The candidates are 12 crystals of space group P3m1. The goal is a volume per atom of 20.11 Å³, within 0.80 Å³. We calculate the volume per atom of one candidate after another, with PBE in VASP 6.6.1. The mean atomic mass of each candidate is already known:

| candidate | mean atomic mass (u) |
|---|---|
| TaWMoP3 | 92.3 |
| InNiAuSn | 122.3 |
| Ti2CrCN2 | 31.3 |
| AuSn | 157.8 |
| YAgTeO | 85.1 |
| CdAg2Sn | 111.7 |
| Mg2CdHg3O6 | 71.6 |
| Ti8V2C3N3 | 35.2 |
| AgSbSe2 | 96.9 |
| Ge7Sn2C3 | 65.2 |
| NbSiC2 | 36.3 |
| MgHg2Te2Se | 126.6 |

We choose by mean atomic mass. For crystals of space group P3m1, a higher mean atomic mass has mostly gone with a larger volume per atom.

First candidate: MgHg2Te2Se. Result: 33.85 Å³.

The result is above the target. We pick a crystal with a lower mean atomic mass. This is Ge7Sn2C3, at 65.2 u. It gives 19.72 Å³.

So this is the crystal we wanted. It meets 20.11 Å³.